We sought the pressure at which the volume per atom of ZnCu (CsCl type) reaches 12.25 Å³, within 0.05 Å³, using MACE-MPA-0 calculations in MACE. Only the settings 0, 4, 8 and 12 GPa are accessible in the present set of runs.

We started at 12 GPa, which gives 11.95 Å³. At this stage the result was too low. It is known that pressure lowers the volume per atom, so 4 GPa was chosen next, giving 12.59 Å³. A straight line through the last two runs reaches the target at about 8.2 GPa. The nearest available setting, 8 GPa, gives 12.25 Å³. No further settings were tried, as this value falls within the tolerance. The search thus required three runs.

Below, each run discussed in this section is listed in the sequence in which it was made.

```
pressure (GPa)	volume per atom (Å³)
12	11.95
4	12.59
8	12.25
```